For FeNi2Mo (Pmmm), the aim is to find the biaxial strain in the (001) plane at which the mean nearest-neighbour distance becomes 2.4881 Å, within 0.0020 Å. This was done with MACE-MPA-0, using MACE. Keep in mind that we can run it at 0, +1, +2 and +3 %, and at no other setting.

Starting at +3 %, the result was 2.4672 Å.

The first run was at one end of the available settings, and its result came out too low. That leaves only the settings on one side, so the next run used +2 %, which gives 2.4778 Å.

A straight line through the last two runs reaches the target at about +1.0 %. The nearest setting available is +1 %, which gave 2.4891 Å.

This result is close enough to 2.4881 Å, so no further runs are needed. The search took three runs in total.

The runs described so far are listed below in the order they were made.

| strain (%) | mean nearest-neighbour distance (Å) |
|---|---|
| 3 | 2.4672 |
| 2 | 2.4778 |
| 1 | 2.4891 |